Which of 13 crystals that contain hafnium has a volume per atom of 13.9 Å³, within 0.2 Å³? We calculate the volume per atom for one candidate at a time, with PBE in Quantum ESPRESSO 7.5.

Here are the candidates with their known mean atomic mass:

```
candidate        structure  mean atomic mass (u)
Zr2HfGeO8            P-42m                 46.80
Y2Zr3Hf2Ti            Fmm2                107.04
Hf3SnO8               C2/m                 65.18
Mg2HfGeO6               R3                 39.57
HfTi5CN5                Cm                 41.66
Hf3N2                 R-3m                112.70
Hf4AlN3           P6_3/mmc                 97.87
HfTiCN                P3m1                 63.09
ZrHfTaO6              P3m1                 60.74
ZrHf3O8                 Cm                 62.89
Hf2Ti3Nb3Si8          Pmm2                 62.75
Hf2Ta3C5            I4/mmm                 95.99
HfNiGe        half-Heusler                103.27
```

Earlier results for crystals that contain hafnium show that those with a higher mean atomic mass mostly have a larger volume per atom. We use this to guide the choice.

1. The first candidate is Hf2Ta3C5, with a volume per atom of 11.7 Å³.
2. This lies below the target. A crystal with a higher mean atomic mass comes next, namely Hf3N2 (112.70 u), and the result is 14.0 Å³.

This is the crystal we were looking for.